The strain normal to the plane of LaNbPb2O6 (Amm2) as a function of biaxial strain in the (001) plane

Calculations with MACE-MPA-0+D3(BJ), performed in MACE, are used to determine the biaxial strain in the (001) plane at which the strain normal to the plane of LaNbPb2O6 (Amm2) equals 1.0 % to within 0.2 %. Within this study, a crystal can be evaluated at -1.5, -0.75, +0.75 and +1.5 % only.

The search begins at +0.75 %, where the result is −1.0 %.

So far the value is too low. It is known that a crystal that is stretched in a plane usually gets thinner across it. The search therefore moves to −1.5 %, and the result is 2.1 %.

A linear estimate from the two latest runs gives approximately −0.70 %. The nearest available setting is −0.75 %, where the result is 1.0 %.

The target of 1.0 % is thereby met within the tolerance, and the search stops here.